This section reports on a search among 12 crystals that contain tellurium for one with a band gap of 1.04 eV, with a tolerance of 0.07 eV. Each candidate is calculated in turn with mBJ in VASP 6.6.1. Before the present calculations, HSE06 had been used to relax the crystal structures. For all candidates the mean atomic mass is available in advance. The values are as follows.

```
candidate	mean atomic mass (u)
Mg5TeSe4 (I4/m)	57
GaInAg2TeSe3 (P1)	96
Mg5TeS4 (I4/m)	38
NbAg3Te3Se (R3m)	110
GeTe2 (P4_12_12)	109
Ag2HgSiTe3S (Cm)	107
GePb3Te4 (R3m)	151
GeTe (R3m)	100
Pb2TeSe (P4/mmm)	155
AlAgTe2 (I-42d)	98
Ge3PbTe4 (R3m)	117
In2TeS4 (I4/m)	69
```

Within crystals that contain tellurium, earlier results suggest that the band gap is mostly smaller where the mean atomic mass is higher. The candidates are chosen with this in mind.

The first candidate is Mg5TeS4, whose band gap comes out as 3.10 eV. The result lies above the target. Accordingly, Ge3PbTe4 was selected, whose mean atomic mass of 117 u is higher. Its calculation yielded 0.82 eV. Joining the last two results by a straight line gives a mean atomic mass of about 109 u for the target. Among those left, GeTe2 (109 u) is nearest, and its result was 0.86 eV. The last two results, taken on a straight line, point to a mean atomic mass of approximately 73 u. This is best matched among the remaining crystals by In2TeS4, with 69 u. The result was 2.24 eV. From a linear estimate through the last two points, a mean atomic mass of about 104 u is expected to meet the target. Ag2HgSiTe3S, with 107 u, lies closest, and it gave 0.97 eV. The result matches the target of 1.04 eV, so this is the crystal that was looked for.